For In5Ni2AuPd2 (Pm), the biaxial strain in the (001) plane that brings the volume per atom to 18.86 Å³ within 0.03 Å³ was sought through calculations with PET-MAD-S 1.6 in UPET 0.3.1. No settings other than -2, -1, 0, +1 and +2 % can be used in the calculations.

At 0 %, the first calculation yielded 18.57 Å³. Because stretching a crystal usually gives it more volume, a value that is too low indicates on which side the next setting should lie. Accordingly, +2 % was tried, with a result of 18.87 Å³. This result is within the tolerance, so the search was concluded.